Target for this search: a surface energy of 2.4 J/m², within 0.1 J/m², among 8 films with (11-20) faces that contain germanium. Candidates are calculated in turn with PBEsol in GPAW.

Listed here is mean nearest-neighbour distance for the candidates, as found in earlier calculations.

```
candidate          crystal structure   film  mean nearest-neighbour distance (Å)
Hf2NiPtGe2(11-20)                R3m  6.3 Å                                 2.47
Be2GaCo4Ge(11-20)               R-3m  9.6 Å                                 2.32
Si3Ge4C(11-20)                  P3m1  3.7 Å                                 2.17
AuGe2SbTe5(11-20)               P3m1  4.2 Å                                 2.69
Al2Ga2PdGe(11-20)                R3m  8.6 Å                                 2.53
Co3Ge2(11-20)                  P-6m2  7.8 Å                                 2.33
Cs2GeCS(11-20)                 P-6m2  7.1 Å                                 2.77
Mn2Co2SiGe(11-20)              P-6m2  7.9 Å                                 2.36
```

For films with (11-20) faces that contain germanium, earlier results indicate that surface energy mostly falls where mean nearest-neighbour distance is larger. The search uses this to pick candidates.

1. A first calculation on Mn2Co2SiGe(11-20) yields 2.1 J/m².
2. Too low. Next is Be2GaCo4Ge(11-20), whose mean nearest-neighbour distance of 2.32 Å is smaller, with a result of 2.4 J/m².

This crystal is the one that was looked for, and the search ends here.